# A search among films that contain tin for a chosen work function

Among 10 films that contain tin, I wanted to find one with a work function of 4.05 eV, allowing 0.01 eV. Rather than calculating all of them, I computed the work function with PBEsol in the unnamed plane-wave code for one candidate after another.

For each candidate I already have the mean nearest-neighbour distance from previous calculations, which the following table lists.

| candidate | crystal structure | film | mean nearest-neighbour distance (Å) |
|---|---|---|---|
| NiIrSn4(101) | P4/mmm | 3.6 Å | 2.66 |
| RuSn2(100) | I4/mcm | 12.7 Å | 2.69 |
| Ni3Sn2Bi2(110) | C2/m | 3.9 Å | 2.51 |
| Cu3AuSn4(10-10) | P-3m1 | 3.6 Å | 2.57 |
| Mg2PtSn(0001) | P6_3/mmc | 16.9 Å | 2.71 |
| GeSn(100) | C2/m | 16.1 Å | 2.71 |
| AuSn2(111) | fluorite | 3.9 Å | 2.87 |
| MoSiSn(0001) | P3_212 | 9.3 Å | 2.56 |
| ThAg2SnP2O2(100) | – | 8 Å, Sn at the surface | 2.32 |
| NbSn2(010) | Fddd | 4.9 Å | 2.74 |

In earlier results for films that contain tin, the mean nearest-neighbour distance and the work function have mostly moved in opposite directions, a larger mean nearest-neighbour distance going with a smaller work function. I follow this trend in picking the next candidate. The search starts with MoSiSn(0001). Its work function is 4.36 eV. Too high. The next choice is therefore NiIrSn4(101), with a larger mean nearest-neighbour distance of 2.66 Å. Its result is 4.17 eV. As the value is too high, I went on to RuSn2(100), whose mean nearest-neighbour distance of 2.69 Å is larger. The calculation gives 4.35 eV. The result for RuSn2(100) moved away from the target, contrary to the rule of thumb, so the mean nearest-neighbour distance is evidently not all that matters. I continue the search nonetheless. As the value is too high, I went on to NbSn2(010), whose mean nearest-neighbour distance of 2.74 Å is larger. The calculation gives 4.06 eV. The search is over: this is the crystal that meets the target of 4.05 eV.